Calculations with PET-OMat-S, carried out in UPET 0.3.1, are used to find the biaxial strain in the (100) plane that brings the in-plane stress of NiCu3Ag2Sn2 (Pm) to −3.01 GPa, within 0.30 GPa. Calculations are available only at the following settings: -3, -1.5, +1.5 and +3 %.

At −1.5 %, the starting point, the result is −1.39 GPa.

At this point the value is too high. From physics, more stretching needs more tensile stress, so −3 % comes next, with a result of −2.84 GPa.

That result meets the target of −3.01 GPa within the tolerance, so no further runs are needed.